## Biaxial strain in the (001) plane and the product of resistivity and mean free path of Ta (bcc)

At which biaxial strain in the (001) plane does the product of resistivity and mean free path of Ta (bcc) come to 4.510 ×10⁻¹⁶ Ω m², within 0.009 ×10⁻¹⁶ Ω m²? I used r2SCAN calculations in the unnamed code to find out. Calculations are possible at 0, +1, +2 and +3 % only, and at no other setting.

I started at 0 %, which gives 4.331 ×10⁻¹⁶ Ω m².

The first run was at an extreme setting and gave a value that was too low. Only settings on one side of it remain, so I continued with +1 %, which gives 4.383 ×10⁻¹⁶ Ω m².

Taking the last two runs and joining them by a straight line gives about +3.4 % for the target. Running +3 %, the closest available, gives 4.509 ×10⁻¹⁶ Ω m².

That is close enough to 4.510 ×10⁻¹⁶ Ω m². The search ends at +3 %, with 4.509 ×10⁻¹⁶ Ω m².